### Finding the biaxial strain in the (001) plane that gives Hf2Ni3Si4 (Cmce) a desired mean nearest-neighbour distance

We want to find the biaxial strain in the (001) plane at which Hf2Ni3Si4 (Cmce) has a mean nearest-neighbour distance of 2.4220 Å, to within 0.0005 Å, using MACE-MPA-0 calculations in MACE. Calculations are available only at the following settings: 0, +1, +2 and +3 %.

The first run, at 0 %, gives 2.4146 Å. The value so far is too low. Since stretching a crystal usually moves its atoms apart, the next setting to try is +2 %, which gives 2.4231 Å. The runs at 0 % and +2 % fall on either side of the target. A run at +1 %, between the two, gives 2.4204 Å. The two neighbouring settings +1 % and +2 % bracket the target of 2.4220 Å, and neither comes within the tolerance. The nearer result belongs to +2 % and equals 2.4231 Å. Drawing a straight line between the two results suggests that the target would be reached at about +1.6 %.